Finding the biaxial strain in the (11-20) plane that gives AlGa2N3 (P3m1) a desired volume per atom

Calculations with PBEsol in VASP 6.6.1 are used to determine the biaxial strain in the (11-20) plane at which AlGa2N3 (P3m1) reaches a volume per atom of 11.233 Å³, allowing a deviation of 0.020 Å³. Calculations are available only at -1, 0, +1 and +2 %, so the answer can be given only in terms of these settings.

Starting at 0 %, the first run returns 11.066 Å³.

The value obtained so far is too low, and since stretching a crystal usually gives it more volume, the next run was placed at +1 %, which gave 11.220 Å³.

No further calculation is required, as this result already lies within the tolerance.